**Which pressure gives NiSb (NiAs type) the density of states near the Fermi level I want**

At which pressure does the density of states near the Fermi level of NiSb (NiAs type) reach 0.419 states/eV per atom, within 0.006 states/eV per atom? I answered this with WC calculations in Quantum ESPRESSO. Runs are possible at 0, 5, 10, 15 and 20 GPa and at no other settings.

I began with 0 GPa and got 0.514 states/eV per atom.

The next run uses 10 GPa and gives 0.450 states/eV per atom. I chose it because the first run, made at the extreme setting, gave a result that was too high, so only settings on one side were left.

The linear estimate from the last two points is about 14.8 GPa. I ran the closest available setting, 15 GPa, and got 0.423 states/eV per atom.

The target of 0.419 states/eV per atom is met within the tolerance, and the search stops.

All runs mentioned so far, in the order I made them:

| pressure (GPa) | DOS within 0.2 eV of the Fermi level (states/eV per atom) |
|---|---|
| 0 | 0.514 |
| 10 | 0.450 |
| 15 | 0.423 |